### Finding a crystal with a given lattice parameter a among crystals with the zinc-blende structure

The task: find one of 11 crystals with the zinc-blende structure whose lattice parameter a is 5.3843 Å, within 0.0900 Å. We calculate candidates one by one with PBE in VASP 6.6.1.

For all candidates the mean atomic mass is known in advance. Here it is:

| candidate | mean atomic mass (u) |
|---|---|
| FeGe | 64 |
| TlBr | 142 |
| VSi | 40 |
| GaAs | 72 |
| NiGe | 66 |
| MgTe | 76 |
| TiGe | 60 |
| CuBr | 72 |
| CoN | 36 |
| GaO | 43 |
| FeN | 35 |

The choice follows a trend from earlier results for crystals with the zinc-blende structure: a higher mean atomic mass mostly comes with a larger lattice parameter a. We start with MgTe. The result is 6.5080 Å. The result lies above the target. The next candidate needs a lower mean atomic mass. We take GaO (43 u) and get 3.4327 Å. The last two results give a linear estimate: a mean atomic mass of about 64 u. We take FeGe, at 64 u, as the nearest remaining candidate. It gives 5.4215 Å. This crystal meets the target. No further calculation is needed.